Adjusting pressure to reach a set mean nearest-neighbour distance in TiFe (CsCl type)

For TiFe (CsCl type), the pressure was sought at which the mean nearest-neighbour distance equalled 2.526 Å to within 0.002 Å. The runs used PBE in Quantum ESPRESSO. The set of settings at which runs could be made was restricted to 0, 2, 4 and 8 GPa.

The search began at 0 GPa, which gave 2.558 Å. The run left the value too high. As pressure usually brings the atoms closer together, the setting was moved to 2 GPa, and the result was 2.549 Å. Following a straight line through the last two points, the target was expected at about 7.1 GPa. The next run, at 8 GPa, gave 2.525 Å. This met the target: at 8 GPa the value was 2.525 Å, after three runs in total.